### Worked example: which of the crystals that contain tin has the wanted effective hole mass

There are 13 candidates, all of them crystals that contain tin. We want one with an effective hole mass of 1.56 mₑ, accurate to 0.05 mₑ. The calculations use r2SCAN, run in VASP.

We already know the minimum direct gap for every candidate from earlier calculations. They are collected in the following table.

| candidate | minimum direct gap (eV) |
|---|---|
| PtSnS4 (P-4m2) | 1.8 |
| HfSnO4 (P4/mmm) | 1.6 |
| ZrSn2Pb3O9 (P4/mmm) | 3.1 |
| Ge2Sn6Te2Se5S (Pm) | 1.1 |
| Be2GeSnP4 (I-4) | 1.5 |
| Li2ZnSnS4 (Pc) | 2.8 |
| Ti2SnPb3O9 (Cm) | 3.0 |
| SnCO4 (P321) | 1.5 |
| SnO2 (rutile) | 1.7 |
| KScSn2O6 (Amm2) | 2.9 |
| Si3SnO8 (P3m1) | 3.9 |
| Sc2SnTe (I-42d) | 0.6 |
| Mg4GeSnO8 (P2/m) | 3.9 |

Earlier results give us a guide for crystals that contain tin. The minimum direct gap and the effective hole mass mostly rise together in them. So a larger minimum direct gap points to a larger effective hole mass. The first candidate is PtSnS4. Its effective hole mass comes out as 0.98 mₑ. We are below the target. We therefore move to a larger minimum direct gap. The candidate KScSn2O6 has 2.9 eV and gives 1.58 mₑ. This lies within the tolerance. The search therefore stops at this crystal.